Biaxial strain in the (10-10) plane as a control on the band gap of MgZnO2 (R3m)

Which biaxial strain in the (10-10) plane gives MgZnO2 (R3m) a band gap of 3.929 eV, within 0.009 eV, is the question here, and calculations with PBE0@PBE in GPAW 26.7.0 settle it. A prior relaxation with PBE supplies the crystal structures for these calculations. We restrict the runs to -2, -1, 0, +1 and +2 %, and no intermediate settings are computed.

Starting at 0 %, we find 4.086 eV. The value lies above the target. One run alone does not reveal the direction, so we try +2 % next and obtain 3.923 eV. This value, 3.923 eV at +2 %, meets the target, and the search stops.